A crystal with a density of 7.496 g/cm³, to within 0.300 g/cm³, is to be found among 14 crystals of space group I4/mmm. Each candidate is calculated in turn with PBE+D3(BJ) in VASP 6.6.1. The following table gives the known mean atomic mass of each candidate.

| candidate | mean atomic mass (u) |
|---|---|
| SrPd2As2 | 90 |
| Na | 23 |
| Sb | 122 |
| Se3Br | 79 |
| Pb | 207 |
| Ga | 70 |
| P2Se2O | 47 |
| Be | 9 |
| Br | 80 |
| PbSe | 143 |
| Cu | 64 |
| WSi2 | 80 |
| I | 127 |
| BaO2 | 56 |

For crystals of space group I4/mmm, earlier results indicate that the mean atomic mass and the density mostly rise together. Candidates were therefore chosen on this basis. The first candidate is P2Se2O, and its density comes out as 4.627 g/cm³. The last value lies below the target. Moving to a higher mean atomic mass, SrPd2As2 (90 u) is calculated, and 7.669 g/cm³ is obtained. The target of 7.496 g/cm³ is matched within the tolerance by this crystal, and the search was closed after two runs.